# Screening crystals that contain niobium for a target density

Among 8 crystals that contain niobium, the workflow seeks one with a density within 0.200 g/cm³ of 7.137 g/cm³, calculating the density with optB88-vdW in VASP for one candidate at a time.

The following table gives the mean atomic mass of every candidate, known in advance.

| candidate | structure | mean atomic mass (u) |
|---|---|---|
| LiNb2AgO6 | R3 | 40 |
| NbSi2 | P6_222 | 50 |
| HfTa2NbCo6Ge2 | P3m1 | 94 |
| NbZn2 | cubic Laves | 75 |
| NbMo3 | Cmmm | 95 |
| NbV2C | Cmcm | 52 |
| Ti7NbC4 | R3m | 40 |
| NbNiSi | half-Heusler | 60 |

For crystals that contain niobium, the density is mostly higher where the mean atomic mass is higher, according to earlier results. The next candidate is chosen on this basis. The search starts with LiNb2AgO6, whose density comes out as 5.511 g/cm³. To raise the result, NbV2C is tried, with a higher mean atomic mass of 52 u. It gives 7.157 g/cm³. This crystal is the one sought, and the search ends.